## Searching crystals of three elements for a wanted minimum direct gap

The task is to find, among 9 crystals of three elements, a crystal with a minimum direct gap of 0.627 eV within 0.100 eV. We calculate one candidate after another with vdW-DF-C09, using SIESTA. The following table shows the formation energy of the candidates, which earlier calculations provide.

```
candidate            formation energy (eV/atom)
AgBiCl4 (C2/m)                          -1.0140
CaGe4S5 (I4/mmm)                        -0.9315
Sr2SiO4 (I4/mmm)                        -3.1716
GaAgSe2 (I-42d)                         -0.3875
InSb3S6 (R3m)                           -0.5217
ZrNF (half-Heusler)                     -2.7049
Al3Sb2P (P3m1)                          -0.2242
LiH2N (I-4)                             -0.6710
Ge3Te2Se (P3m1)                         -0.1855
```

For crystals of three elements, earlier results link a higher formation energy to a smaller minimum direct gap in most cases, and this guides the choice.

Our first calculation treats LiH2N and gives a minimum direct gap of 3.412 eV.

Because the result is too high, we move to a higher formation energy and choose Ge3Te2Se (-0.1855 eV/atom). Its result is 0.641 eV.

This matches 0.627 eV within the tolerance, so the search ends here after two runs.